Finding the pressure at which Zr5TaC4 (P3m1) reaches a given density

At what pressure does the density of Zr5TaC4 (P3m1) reach 7.52 g/cm³, to within 0.01 g/cm³? We answer this with calculations using r2SCAN in VASP. We are restricted to the settings 0, 1.5, 3 and 4.5 GPa, and no other runs can be performed.

At 0 GPa, the starting point, the result is 7.37 g/cm³.
So far the value is too low. Since pressure raises the density, the next setting should lie on the side that corrects this, and we therefore try 3 GPa, which gives 7.52 g/cm³.
The result lies within the tolerance, and the search for 7.52 g/cm³ is complete after two runs.